Our target is a band gap of 4.59 eV, with a tolerance of 0.10 eV. The candidates are 13 crystals that contain molybdenum. We compute their band gaps one by one with PBE0@PBE in GPAW. The geometries used here come from an earlier relaxation with PBE.

The following table lists the mean atomic mass of each candidate, which is known beforehand.

```
candidate	structure	mean atomic mass (u)
WMoO6	Pmm2	46.97
KLaMgMoO6	F-43m	39.43
Li2ZrMoO6	R3	29.70
Li3AlMo2As2O14	P-1	27.89
WMoO6	Amm2	46.97
W3MoO12	P4	52.47
SrMoO4	I4_1/a	41.26
HfMoO5	Pm	50.63
W2MoO9	Cmmm	50.64
Li6MoSiO8	Pm	18.35
Li2HfMoO6	C2	38.43
BaHfMoO6	F-43m	56.42
Na2ZrMoO6	R3	32.91
```

Among crystals that contain molybdenum, a higher mean atomic mass mostly goes with a smaller band gap. This is known from earlier results. It helps us choose the next candidate.

1. We start with Li2ZrMoO6. The calculation gives 5.16 eV.
2. We are above the target. We therefore move to a higher mean atomic mass. The candidate Na2ZrMoO6 has 32.91 u and gives 4.53 eV.

This is within the tolerance. So this crystal is the one we were looking for.